**Screening of crystals that contain magnesium for a target maximum zone-centre phonon frequency without LO shift**

Among 9 crystals that contain magnesium, we seek a crystal whose maximum zone-centre phonon frequency without LO shift equals 690.3 cm⁻¹ to within 20.0 cm⁻¹. Candidates are calculated one after the other with PBEsol, using VASP. The following table lists the candidates together with their bulk modulus, taken from earlier calculations.

| candidate | structure | bulk modulus (GPa) |
|---|---|---|
| MgHg3Se2S2 | R3m | 54 |
| Mg2HgS3 | P3m1 | 59 |
| Mg4Se3S | P-43m | 50 |
| MgZnFeH6 | F-43m | 96 |
| Li2Mg2CO | R3m | 78 |
| Sr2Mg3As2O2 | I4/mmm | 65 |
| MgHg2SeS2 | I-4m2 | 56 |
| MgGeAs2 | I-42d | 57 |
| MgCd5Te4Se2 | P3m1 | 43 |

In earlier results for crystals that contain magnesium, the bulk modulus and the maximum zone-centre phonon frequency without LO shift mostly rise together, a higher bulk modulus corresponding to a higher maximum zone-centre phonon frequency without LO shift. This trend directs the search. The first candidate is MgHg2SeS2, whose maximum zone-centre phonon frequency without LO shift comes out as 341.3 cm⁻¹. This is too low, so a crystal with a higher bulk modulus is taken next: MgZnFeH6, with a bulk modulus of 96 GPa. It gives 1961.5 cm⁻¹. A linear estimate from the last two results puts the target near a bulk modulus of 65 GPa. The closest remaining candidate is Sr2Mg3As2O2, with 65 GPa, which yields 464.7 cm⁻¹. By a linear estimate, the target corresponds to a bulk modulus of about 70 GPa. The candidate nearest to this, Li2Mg2CO at 78 GPa, yields 615.5 cm⁻¹. The search ends without a match. Judging by the results so far and by the rule that guided the search, the wanted crystal should have a bulk modulus between 78 GPa and 96 GPa, yet none of the untried candidates falls in that interval. The closest result was that of Li2Mg2CO, at 615.5 cm⁻¹.